Finding the strain along [1-100] under uniaxial stress that gives SnSb2Te4 (R-3m) a chosen transverse strain

For SnSb2Te4 (R-3m), which strain along [1-100] under uniaxial stress gives a transverse strain of -0.456 %? Within 0.050 % is close enough. Calculations with r2SCAN+rVV10 in VASP 6.6.1 will tell. We can only run the calculations at -1.5, -0.75, +0.75 and +1.5 %.

At +0.75 %, the starting point, the value is -0.243 %.

The result so far is too high. Physics gives a guide here: a crystal that is stretched in one direction usually shrinks across it. Following it, we choose +1.5 % and obtain -0.490 %. This meets the target of -0.456 %. We stop here.